Which of 11 crystals of three elements has a minimum direct gap of 1.546 eV, within 0.100 eV? The minimum direct gap is calculated with rSCAN in VASP 6.6.1, one candidate at a time. All crystal structures had been relaxed with PBE before these calculations. Already known for every candidate is its mean atomic mass, given here.

| candidate | mean atomic mass (u) |
|---|---|
| AlCuS2 (I-42d) | 38.66 |
| Mn2TeSe (P-6m2) | 79.11 |
| CdPbSe2 (Pmn2_1) | 119.39 |
| NaAlO2 (R-3m) | 20.49 |
| Ge2N2O (Cmc2_1) | 37.85 |
| Ge2Bi2Te5 (Cm) | 133.47 |
| YTaO4 (P-4m2) | 55.64 |
| Si2GeO6 (C2) | 24.98 |
| Sc2CO (R3m) | 29.48 |
| ScInN2 (P-3m1) | 46.95 |
| Sr2PdO3 (Immm) | 54.94 |

Earlier results for crystals of three elements show that those with a higher mean atomic mass mostly have a smaller minimum direct gap. This guides the choice.

A first calculation, for Si2GeO6, returns 5.403 eV.

Since the result exceeds the target, Ge2Bi2Te5 follows, with a higher mean atomic mass of 133.47 u, and yields 0.434 eV.

From the last two results, a straight line points to a mean atomic mass near 109.19 u. Running CdPbSe2, at 119.39 u, gives 1.594 eV.

This is the crystal that was looked for. It meets 1.546 eV, and the search needed three runs.